### Looking through crystals of space group R3c for the target formation energy

Goal: find which of 11 crystals of space group R3c has a formation energy of −0.92 eV/atom, within 0.09 eV/atom. We calculate the formation energy one candidate at a time with HSE06 in the unnamed plane-wave code.

Earlier calculations supply the mean nearest-neighbour distance of the candidates. They appear in the following table.

```
candidate  mean nearest-neighbour distance (Å)
YInO3                                   2.1499
ScCrO3                                  1.9928
LiNbSe3                                 2.4552
ZnGeO3                                  1.8907
MgTiO3                                  1.8823
LiTaO3                                  1.9356
CdSnO3                                  2.0775
InBiO3                                  2.1342
NaTaO3                                  2.0316
LiTaSe3                                 2.4710
ZnSnO3                                  2.0056
```

The choice follows a trend from earlier results: in crystals of space group R3c, the mean nearest-neighbour distance and formation energy mostly rise together, so a larger mean nearest-neighbour distance points to a higher formation energy.

The calculation for ScCrO3, our first pick, gives −3.03 eV/atom.

That is too low, so we move to a crystal with a larger mean nearest-neighbour distance: LiTaSe3, at 2.4710 Å. It gives −0.88 eV/atom.

This is the crystal we want, and the search ends.